**Tuning the volume per atom of Mg3ZnSi2O8 (R-3m) through the biaxial strain in the (0001) plane**

For Mg3ZnSi2O8 (R-3m), the aim is a volume per atom of 9.866 Å³, within 0.020 Å³, and the quantity to be varied is the biaxial strain in the (0001) plane. The calculations were carried out at the PBE level in VASP 6.6.1. Calculations are, however, available only at 0, +0.8, +1.6 and +2.4 %, so the answer must be drawn from these settings alone.

Starting at 0 %, one obtains 9.746 Å³. It is known that stretching a crystal usually gives it more volume. As the result obtained so far is too low, the search moves accordingly to +0.8 %, where the value is 9.856 Å³. This falls within the tolerance, and the search concludes after two runs.